## Finding the right static permittivity among crystals that contain nitrogen

Among 11 crystals that contain nitrogen, is there one whose static permittivity comes to 39, within 1? The static permittivity of each candidate is worked out in turn, using PBEsol in VASP.

The table that follows sets out the band gap for each candidate, taken from earlier calculations.

```
candidate    structure  band gap (eV)
InAlN2           I-42d           1.37
Sc3Ga5N8         I-4m2           2.10
Sr2BrN            R-3m           1.84
Sc2Al2InN5        C2/m           1.70
BN            wurtzite           4.95
CuCSN              R3m           2.11
YAl2Ga2InN6         P1           1.89
YGaInN3           P3m1           1.20
KCNO              Pbcm           4.72
TiNbNO3           P2_1           2.04
MgSiN2          Pna2_1           4.06
```

Earlier results for crystals that contain nitrogen show that those with a larger band gap mostly have a lower static permittivity, which helps to guide the choice.

We start with BN, which gives 7.

The last result is too low. Going to a smaller band gap means MgSiN2, with 4.06 eV, and its result is 9.

To bring the value up, the next choice has a smaller band gap: CuCSN, at 2.11 eV, giving 6.

CuCSN goes the wrong way, which shows that the band gap alone does not decide the outcome. The search continues. To bring the value up, the next choice has a smaller band gap: YGaInN3, at 1.20 eV, giving 88.

From the last two results, the linear estimate is a band gap of about 1.74 eV. Sc2Al2InN5 comes nearest among those not yet tried, with 1.70 eV, and gives 39.

With that result, the search has found its crystal, after five runs.